# Which of the crystals of space group R3m that contain nitrogen reaches a chosen density

Which of 13 crystals of space group R3m that contain nitrogen has a density of 2.5 g/cm³, within 0.1 g/cm³? We calculate the density with LDA in CP2K, one candidate at a time.

The following table lists the mean atomic mass of each candidate, which is known beforehand.

```
candidate   mean atomic mass (u)
ZnSnN2                        53
Al8P7N                        28
Y3AlInN5                      48
In2SbN                        91
YSc3Ga3N7                     38
Ga3Sb2N5                      52
YSc3In3N7                     48
GaBAsN                        42
LaAgNCl                       74
Al2Ga3N5                      33
Al2GaAs2N5                    34
Ga2PN                         46
Ga2AsN                        57
```

Among crystals of space group R3m that contain nitrogen, a higher mean atomic mass mostly goes with a higher density, as earlier results show. The search uses this relation to choose its candidates.

The first candidate is Al2GaAs2N5, and its density comes out as 4.5 g/cm³. Since the result exceeds the target, the next candidate has a lower mean atomic mass. We take Al8P7N (28 u) and find 2.5 g/cm³. With this crystal the search reaches its goal. It takes two runs in all.